**Finding the strain along [11-20] under uniaxial stress that gives SiGe (P6_3/mmc) a wanted density**

The task: find the strain along [11-20] under uniaxial stress at which SiGe (P6_3/mmc) has a density of 3.868 g/cm³, to within 0.006 g/cm³. Each run is a PET-OMat-S calculation in UPET 0.3.1. Only the settings -2.4, -1.2, 0, +1.2 and +2.4 % are available for runs.

The search begins at 0 %, which gives 3.811 g/cm³. So far the result is too low. We know that stretching a crystal usually lowers its density, so we move to -1.2 % and get 3.840 g/cm³.

From the last two runs, a linear estimate puts the target at about -2.4 %. At -2.4 %, the nearest available setting, the result is 3.870 g/cm³. This meets the target within the tolerance, and the search ends.